Which of 11 crystals of space group Cmcm has a volume per atom of 11.22 Å³, within 0.60 Å³? To find out, we calculate the volume per atom of one candidate after another with PBE in VASP 6.6.1.

The mean atomic mass of each candidate is already known and is listed in the following table.

```
candidate,mean atomic mass (u)
LiPdSi2,42.4
BaAgO2,69.3
TmAl10Fe2,42.3
KZrCuS3,48.3
LaGe,105.8
CsRbCoAs2,85.4
Y3NiB7,36.5
Zr2MnSi4,50.0
TiCuGe,61.3
YCr2Fe4Ge6,65.5
Na2AgSb,68.9
```

For crystals of space group Cmcm, previous results indicate that the volume per atom is mostly larger where the mean atomic mass is higher. This trend is used to choose candidates.

1. We start with TiCuGe, which gives 14.83 Å³.
2. The result lies above the target. We therefore move to a lower mean atomic mass and calculate Zr2MnSi4 (50.0 u), which yields 16.16 Å³.
3. For Zr2MnSi4 the value moved the wrong way, which shows that the mean atomic mass is not the only factor. The search continues from here. Since the value is too high, the next candidate is Y3NiB7, with a lower mean atomic mass of 36.5 u. Its result is 11.46 Å³.

The search is complete after three runs, with this crystal as the result.